The question was which of 11 films with (110) faces that contain oxygen had a band gap of 3.211 eV, within 0.200 eV. We calculated the band gap one candidate at a time, with PBEsol in the unnamed code.

We started from earlier results. The table gives the mean nearest-neighbour distance for each candidate.

| candidate | crystal structure | film | mean nearest-neighbour distance (Å) |
|---|---|---|---|
| Ti3SO5(110) | – | 10 Å, S at the surface | 1.964 |
| MgO(110) | – | 10 Å, Mg at the surface | 2.051 |
| SnO2(110) | Pbcn | 3.7 Å | 1.978 |
| Ti4CO(110) | I4_1md | 7.4 Å | 2.050 |
| Ba2YNbO6(110) | Fm-3m | 8.9 Å | 2.141 |
| Ca2Ge3O8(110) | C2/m | 5.1 Å | 1.845 |
| Ti8Mn4C3O3(110) | – | 7 Å, Mn at the surface | 2.016 |
| GaPO4(110) | C222_1 | 9.9 Å | 1.594 |
| WO2(110) | P4_2/mnm | 14.0 Å | 1.952 |
| YPO4(110) | I4_1/amd | 9.7 Å | 1.670 |
| ThGeO4(110) | I4_1/amd | 12.8 Å | 1.859 |

We relied on a trend seen in films with (110) faces that contain oxygen. Where the mean nearest-neighbour distance was larger, the band gap was mostly smaller. The next candidate was picked on that basis.

1. WO2(110) was calculated first. The band gap was 0.000 eV.
2. The result was below the target. We chose YPO4(110), whose mean nearest-neighbour distance was smaller at 1.670 Å. It gave 4.874 eV.
3. This was too high. We picked Ca2Ge3O8(110), with a larger mean nearest-neighbour distance of 1.845 Å. The result was 3.092 eV.

The crystal matched the target. We stopped here.